The lattice parameter a of Ba2ZrTiO6 (P4/mmm) should come to 5.67 Å, within 0.01 Å. The question is which pressure achieves this. Runs with PBEsol in ABINIT 10.8.3 are used to find out. The search is limited to 0, 4, 8, 12 and 16 GPa. Runs cannot be made at any other setting.

The opening run uses 12 GPa. It yields 5.64 Å. The value so far is too low. It is known that pressure usually shortens the lattice parameters. The next setting is therefore 4 GPa. It gives 5.71 Å. The last two runs suggest, on a straight line, a setting of about 8.6 GPa. The nearest available one is 8 GPa. At 8 GPa, the value is 5.67 Å. The result meets the target of 5.67 Å within the tolerance. The search stops after three runs.